We look for the pressure that brings the minimum direct gap of CsCaF3 (cubic perovskite) to 7.627 eV, allowing a deviation of 0.030 eV. Each run uses LDA in CP2K 2026.2. The available settings are 0, 2, 4 and 6 GPa, and no other values can be run.

Starting at 0 GPa, we obtain 7.246 eV. Next comes 2 GPa, which gives 7.436 eV. It is chosen because the first run, made at the extreme setting, gave a value that was too low, so only settings on the opposite side are left to try. A linear estimate based on the last two runs gives about 4.0 GPa. Running at the nearest setting, 4 GPa, yields 7.610 eV. The search is therefore complete after three runs, with the result within the tolerance.